The density as a criterion for choosing among crystals of three elements

The task is to find a crystal with a density of 6.98 g/cm³, within 0.20 g/cm³, among 14 crystals of three elements. Each candidate is calculated separately with PBE in the unnamed plane-wave code. The candidates and their known mean atomic masses appear in the table.

| candidate | mean atomic mass (u) |
|---|---|
| ZnSnN2 (Pm) | 53.03 |
| LaNiO3 (R-3c) | 49.12 |
| Si3GeO8 (Cmmm) | 23.74 |
| ZnCdO2 (R3m) | 52.45 |
| GeSn4C3 (P-43m) | 72.94 |
| HfWO4 (P-1) | 71.05 |
| Zr3NbB8 (P6/mmm) | 37.75 |
| ZnFe2Co (P4/mmm) | 59.00 |
| Co3Ni2Pd2 (R3m) | 72.43 |
| MgNi4S8 (R-3m) | 39.66 |
| TaVO5 (I4mm) | 44.56 |
| CuAg3I4 (R-3m) | 111.84 |
| Ga2HgS4 (I-4) | 66.90 |
| Ti4FeCo3 (Im-3m) | 53.01 |

Earlier results for crystals of three elements show that those with a higher mean atomic mass mostly have a higher density. This trend guides the choice of the next candidate.

For ZnFe2Co, the first candidate, the calculation yields 8.17 g/cm³.

The next candidate, LaNiO3, has a lower mean atomic mass of 49.12 u, since the last result was too high. It gives 7.10 g/cm³.

The tolerance is satisfied. The search ends with this crystal.